Finding the share of N replaced by P that gives GeN2 (Pa-3) a chosen lattice parameter a

The question: at which share of N replaced by P does the lattice parameter a of GeN2 (Pa-3) reach 5.830 Å, within 0.050 Å? Calculations with PBEsol in VASP answer it. Runs are available only at 0, 62.5, 87.5 and 100 %.

The starting point is 0 %. There the value is 4.684 Å. The search starts at the edge of the range of settings. That first value is already too low. So every remaining candidate lies on one side. Next comes 62.5 %. The result is 5.506 Å. A linear estimate from the last two runs points to about 87 %. The closest setting we can use is 87.5 %. The result there is 5.806 Å. This falls within the tolerance. No further runs are needed.